This search aims to find the pressure at which ZnCd2SeS2 (P3m1) attains a mean nearest-neighbour distance of 2.3977 Å, to within 0.0040 Å, using PBEsol calculations in VASP 6.6.1. Runs were possible at 0, 1.5, 3, 4.5 and 6 GPa and at no other settings, which limits the question to these points.

A first calculation at 0 GPa gives 2.4671 Å. The value so far was too high. Because pressure usually brings the atoms closer together, the next run used 3 GPa, which gave 2.4286 Å. From the last two runs, a linear estimate puts the target at roughly 5.4 GPa. At 6 GPa, the closest setting available, the result is 2.3966 Å. The result falls within the tolerance, which ends the search after three runs.